The mean nearest-neighbour distance of Ta2Nb3N5 (R-3m) should reach 2.1557 Å, within 0.0040 Å. The pressure needed for this is found from PET-MAD-S 1.6 calculations in UPET. Calculations are available only at the following settings: 0, 5, 10 and 20 GPa.

Starting at 0 GPa, the value comes out as 2.1860 Å. Because pressure usually brings the atoms closer together and the value so far is too high, 10 GPa is the setting to try next. It gives 2.1633 Å.

Moving further in the same direction, the run at 20 GPa gives 2.1448 Å. The search ends without a setting that meets the target. The settings 10 GPa and 20 GPa are adjacent, and their results enclose 2.1557 Å, yet both lie outside the tolerance. Of the two, 10 GPa comes closest with 2.1633 Å. Interpolating linearly gives about 14.1 GPa.